My goal was to find, among 8 crystals that contain magnesium, one whose effective hole mass comes to 1.20 mₑ within 0.02 mₑ. I ran PBE+D3 calculations in SIESTA for one candidate at a time. All structures had been relaxed with PBE first, and I used them as they were.

Here is the band gap for each candidate, taken from earlier calculations:

| candidate | structure | band gap (eV) |
|---|---|---|
| Mg2SiSnN4 | I-4 | 2.1 |
| MgZn5O6 | Cm | 1.3 |
| Mg4CdO5 | Immm | 2.2 |
| MgZn2CdO4 | R3m | 0.6 |
| Mg3Zn3Cd2O8 | P3m1 | 0.7 |
| Mg3B2Se6 | Pnnm | 1.4 |
| MgZn2CdTe4 | Pm | 1.3 |
| Mg3B2S6 | Pnnm | 1.7 |

Earlier results for crystals that contain magnesium show that those with a larger band gap mostly have a larger effective hole mass, so I used that to guide my choice.

1. The first candidate was Mg3B2Se6. Its effective hole mass is 0.99 mₑ.
2. Too low. Next I took Mg3B2S6, whose band gap is larger (1.7 eV), and got 1.21 mₑ.

That makes this the crystal I was after, matching 1.20 mₑ closely enough.